The aim is to find, among 11 crystals of space group Pmn2_1, one with a mean nearest-neighbour distance of 2.99 Å to within 0.03 Å. Candidates are calculated one after another using PBEsol in VASP. Known values of the mean atomic mass for all candidates appear in the table below.

```json
[
  {"candidate": "TaWO4", "mean atomic mass (u)": 71.46},
  {"candidate": "Cs4PF", "mean atomic mass (u)": 96.94},
  {"candidate": "NiPdGe", "mean atomic mass (u)": 79.25},
  {"candidate": "NiCuAgSn", "mean atomic mass (u)": 87.20},
  {"candidate": "FeCoNiCu", "mean atomic mass (u)": 59.25},
  {"candidate": "CoNiSi2", "mean atomic mass (u)": 43.45},
  {"candidate": "VWO4", "mean atomic mass (u)": 49.80},
  {"candidate": "SnGeSiC", "mean atomic mass (u)": 57.86},
  {"candidate": "Zn2GaAgS4", "mean atomic mass (u)": 54.57},
  {"candidate": "SiGe3", "mean atomic mass (u)": 61.49},
  {"candidate": "NbWO4", "mean atomic mass (u)": 56.79}
]
```

Among crystals of space group Pmn2_1, a higher mean atomic mass has mostly gone with a larger mean nearest-neighbour distance in earlier results. The choice of candidate follows this.

The first candidate is CoNiSi2, with a calculated mean nearest-neighbour distance of 2.26 Å.

Since the result falls short of the target, the next candidate is NiPdGe, with a higher mean atomic mass of 79.25 u. Its result is 2.44 Å.

A higher mean atomic mass is needed after this low result, and Cs4PF, at 96.94 u, is calculated next, giving 3.01 Å.

With this value inside the tolerance, the search is complete after three runs.